For BN (wurtzite), which thickness of a film with (11-20) faces gives a surface energy of 2.091 J/m², within 0.004 J/m²? I find out by running PBE calculations in VASP 6.6.1. Runs are available at 5.1, 7.7, 10.2 and 12.8 Å and at no other setting.

At 12.8 Å, the first result is 2.182 J/m². Too high on the first run, at a setting that cannot be pushed further: so the remaining candidates all lie on one side. The next run uses 10.2 Å and gives 2.181 J/m². The direction is right but the step was not large enough. I continue to 7.7 Å and obtain 2.173 J/m². I moved in the right direction but fell short, so the next run is at 5.1 Å, further on. It gives 2.092 J/m². That is close enough to 2.091 J/m², and the search ends.